### Crystals of three elements: search for a prescribed maximum zone-centre phonon frequency without LO shift

Among 14 crystals of three elements, which one has a maximum zone-centre phonon frequency without LO shift of 792.08 cm⁻¹, to within 20.00 cm⁻¹? Candidates are calculated one after the other with PBEsol+D3(BJ) in SIESTA.

The following table gives the mean nearest-neighbour distance of each candidate, taken from previous calculations.

```
candidate  structure  mean nearest-neighbour distance (Å)
In2PBr        Pmn2_1                               2.6383
GaInP2          P3m1                               2.4021
MgGeN2           R3m                               1.8823
RbLaF4          R-3m                               2.4206
Bi2SeO2       I4/mmm                               2.5049
Mg2SeS          R-3m                               2.6228
LaAgF4          R-3m                               2.3801
Hg2SeS          P3m1                               2.5601
Ga3Sb2As       I-4m2                               2.5546
Mg5ZnTe6       P-31m                               2.8986
Al2InN3        I-4m2                               1.9407
Ga2TeSe          R3m                               2.4960
GeSnO4          Cmmm                               1.9384
Al2AsP           R3m                               2.3849
```

In earlier results for crystals of three elements, those with a larger mean nearest-neighbour distance have mostly shown a lower maximum zone-centre phonon frequency without LO shift. The search makes use of this relation when selecting candidates. The first calculation is carried out for Bi2SeO2 and yields a maximum zone-centre phonon frequency without LO shift of 464.15 cm⁻¹. Being below the target, this result points to a crystal with a smaller mean nearest-neighbour distance. Al2InN3, whose mean nearest-neighbour distance is 1.9407 Å, gives 718.28 cm⁻¹. As the result is too low, a candidate with a smaller mean nearest-neighbour distance is taken next. For MgGeN2 (1.8823 Å), the calculation gives 820.97 cm⁻¹. This is too high, so a crystal with a larger mean nearest-neighbour distance is chosen next: GeSnO4, with a mean nearest-neighbour distance of 1.9384 Å. It gives 781.48 cm⁻¹. This crystal meets the criterion, and no further candidates need to be examined.